The aim is to find the pressure at which LaB6 (Pm-3m) has a density of 5.73 g/cm³, within 0.06 g/cm³. Each run is a PBEsol calculation in the unnamed code. Runs can only be done at -2, -1, 0, 1.8, 4.2, 18, 30, 45 and 60 GPa.

At −2 GPa, the first value is 4.75 g/cm³. The current result is too low, and pressure raises the density. The search therefore continues with 4.2 GPa, which gives 4.91 g/cm³. A linear estimate from the last two runs points to about 36.0 GPa. The closest setting on offer is 30 GPa. It gives 5.48 g/cm³. A straight line through the last two points crosses the target at about 41.3 GPa. Of the available settings, 45 GPa is nearest. It gives 5.75 g/cm³. This is within the tolerance, and the search ends after four runs.